Goal: among 13 crystals of space group I-4, one with a band gap of 0.923 eV, within 0.100 eV. I run PBE in VASP 6.6.1 on the candidates one after the other.

I collected the volume per atom of the candidates from earlier calculations:

| candidate | volume per atom (Å³) |
|---|---|
| Si9Ge | 20.7 |
| WSnS4 | 33.3 |
| ZnCu2SiSe4 | 21.9 |
| BaCuSnTe4 | 33.9 |
| ZnHgSiSe4 | 27.0 |
| YTaSi2O8 | 10.2 |
| SrCaWMoO8 | 14.4 |
| BaCaWPbO6 | 14.9 |
| In2CdSe4 | 30.4 |
| MgHg4Te4Se | 35.1 |
| YMg4NbO8 | 14.5 |
| GaPSe4 | 27.9 |
| YScTa2O8 | 11.9 |

I go by a trend among crystals of space group I-4: a larger volume per atom usually comes with a smaller band gap.

For ZnHgSiSe4, the first candidate, the result is 1.163 eV.

To bring the value down I chose GaPSe4, whose volume per atom of 27.9 Å³ is larger. Its result is 1.480 eV.

I expected GaPSe4 to come closer, but it moved away. The volume per atom does not tell the whole story. To bring the value down I chose In2CdSe4, whose volume per atom of 30.4 Å³ is larger. Its result is 0.955 eV.

Good enough: this crystal meets the target, and it took three runs.